Using Stillinger-Weber in LAMMPS, we look for the strain along [0001] under uniaxial stress that brings the volume per atom of Cd5TeS4 (R3m) to 26.356 Å³, within 0.020 Å³. The set of possible runs is fixed: -1.5, -0.75, 0, +0.75 and +1.5 %.

A first calculation at 0 % yields 26.461 Å³.

As stretching a crystal usually gives it more volume, and the result so far is too high, -0.75 % is tried next. It yields 26.351 Å³.

This meets the target of 26.356 Å³ within the tolerance, so no further runs are needed.